This record follows a search for the biaxial strain in the (0001) plane that brings the volume per atom of Ga7P5N2 (R3m) to 17.576 Å³, within 0.020 Å³. All runs used LDA in SIESTA. Calculations are available only at the following settings: 0, +0.5, +1 and +1.5 %.

At 0 %, the first run gives 17.301 Å³.

Given that the value is too low and that stretching a crystal usually gives it more volume, the appropriate next setting is +1 %. It yields 17.566 Å³. This meets the target within the tolerance. In total the search took two runs.